For YSc2GaN4 (C2/m), I look for the strain along [001] under uniaxial stress at which the minimum direct gap comes to 0.27 eV, within 0.01 eV, using vdW-DF-cx in SIESTA 5.4.2. I relaxed the crystal structures beforehand with PBEsol, a different method from the one behind these values. The available runs cover -3.6, -2.4, -1.2 and 0 %, with nothing in between.

The first run, at 0 %, gives 0.42 eV. The first run was made at an extreme of the available settings, and the value obtained was too high. Only the settings on one side therefore remain, and −1.2 % is taken next. It gives 0.35 eV. A straight line through the last two runs reaches the target at about −2.6 %. The nearest setting available is −2.4 %, and it gives 0.27 eV. This lies within the tolerance, so I stop the search.

I put all the runs described so far into the following table, in the order I made them.

```
strain (%),minimum direct gap (eV)
0,0.42
-1.2,0.35
-2.4,0.27
```